## The strain along [001] under uniaxial stress at which GaAs (zinc blende) attains a prescribed volume per atom

The question is at which strain along [001] under uniaxial stress the volume per atom of GaAs (zinc blende) reaches 23.295 Å³, within 0.020 Å³. It is answered by calculations with WC in GPAW. At settings other than 0, +1.5, +3 and +4.5 %, no runs could be done.

The search begins at 0 %, where the result is 23.021 Å³.

The current result is too low, and stretching a crystal usually gives it more volume. This fixes the side on which the next setting is chosen. At +3 % the calculation gives 23.283 Å³. The deviation from the target is now within the tolerance, and the search is concluded.